Here the task is to find which pressure gives HfTiPb2O6 (P4mm) a minimum direct gap of 1.96 eV, within 0.02 eV, and PW91 calculations in Quantum ESPRESSO 7.5 do the work. The geometries used here come from an earlier relaxation with PBE. Keep in mind, though, that runs are possible at 0, 5, 10, 15 and 20 GPa and nowhere in between.

First we try 0 GPa. That gives 2.18 eV. The first run lay at the limit of the available settings, and its value is too high. Of the settings left, 5 GPa is taken next. The result is 1.96 eV. So we have hit the target of 1.96 eV within the tolerance, and it took two runs in total.